Strain along [100] under uniaxial stress as a control on the density of RuB2 (Pmmn)

The task was to find the strain along [100] under uniaxial stress that brought the density of RuB2 (Pmmn) to 7.58 g/cm³, within 0.01 g/cm³. Calculations were done with PET-MAD-S 1.6 in UPET 0.3.1. Runs were possible only at -2.4, -1.6, -0.8 and 0 %.

At -1.6 %, the first result was 7.66 g/cm³.

So far the value had been too high. As stretching a crystal usually lowers its density, the search continued at 0 %, where the result was 7.58 g/cm³.

This met the target of 7.58 g/cm³ within the tolerance after two runs in total.